Selecting from crystals of space group R3m by band gap

Among 10 crystals of space group R3m, we look for one whose band gap is 1.109 eV, allowing 0.100 eV. Each candidate's band gap is calculated in turn using mBJ in VASP. Before these calculations, the structures were relaxed with PBEsol, which is not the method used for the values themselves. Each candidate's mean atomic mass is known already. These values are listed below.

```
candidate	mean atomic mass (u)
Al3In2N5	38
In2Cd3O6	60
Sc2CdO4	38
LiInH2F2	27
ScAgPt3O8	67
MgHgSe2	96
ZnS	49
Sn4SeS7	65
CaAlInO4	35
Mg4Zn4Se3S5	47
```

Earlier results for crystals of space group R3m show that those with a higher mean atomic mass mostly have a smaller band gap, and we use this to guide the choice of the next candidate.

We start with In2Cd3O6 and obtain a band gap of 1.791 eV. The value is too high. A higher mean atomic mass should help, so we take ScAgPt3O8, whose mean atomic mass is 67 u, and obtain 1.623 eV. Drawing a straight line through the last two results, we expect the target near a mean atomic mass of 88 u. The closest remaining candidate is MgHgSe2 (96 u), which yields 1.173 eV. This crystal satisfies the target of 1.109 eV, which ends the search.